Band gap of AlIn4P5 (Imm2) as a function of pressure

The question addressed here is which pressure gives AlIn4P5 (Imm2) a band gap of 2.32 eV, with a tolerance of 0.04 eV. The answer is obtained from GLLB-SC calculations in GPAW 26.7.0. All calculations were performed on structures that had been relaxed beforehand with PBE. Calculations are available only at the following settings: 0, 2, 4, 6 and 8 GPa.

The first run, at 0 GPa, gives 1.79 eV. With the first run placed at the limit of the range and its value below the target, the choice of direction is fixed. The workflow proceeds to 2 GPa, for which the result is 2.00 eV. The change was in the correct direction but insufficient. Continuing to 6 GPa gives 2.35 eV. This is sufficiently close to 2.32 eV, and the search concludes at this point. From the runs on either side, the setting that gives exactly 2.32 eV is estimated by interpolation to be about 5.66 GPa.